# Finding the share of Y replaced by Bi that gives YCuO2 (R-3m) a chosen lattice parameter c

This section describes how I searched for the share of Y replaced by Bi at which the lattice parameter c of YCuO2 (R-3m) equals 17.13 Å within 0.03 Å, with calculations at the r2SCAN level in VASP. Only 0, 33.3, 66.7 and 100 % can be used as settings.

I started at 66.7 %, which gives 17.29 Å. The value is too high. Since one run alone does not indicate the direction, I tried 33.3 % next and obtained 17.21 Å.

The last step went in the right direction but not far enough, so I continued to 0 %. It gives 17.06 Å. The neighbouring settings 0 % and 33.3 % give results on either side of the target of 17.13 Å, and no setting between them is available. Neither result lies within the tolerance. The closest is 0 %, with 17.06 Å, and a straight line through both results meets the target near 16 %.